## Control of pressure in ZrB2 (P6/mmm) by isotropic strain

For ZrB2 (P6/mmm), the isotropic strain is sought at which the pressure equals -10 GPa to within 1 GPa. Each run uses PBEsol in the unnamed plane-wave code. The available settings are limited to -3, -2, -1.5, -1, -0.5, +0.5, +1, +1.5, +2, +2.5 and +3 %.

The first run, at +2 %, gives -13 GPa.

The value so far is too low. Since compressing the lattice raises the pressure, the next setting is +1.5 %, which gives -10 GPa. The target value -10 GPa is reached within the tolerance, which ends the search.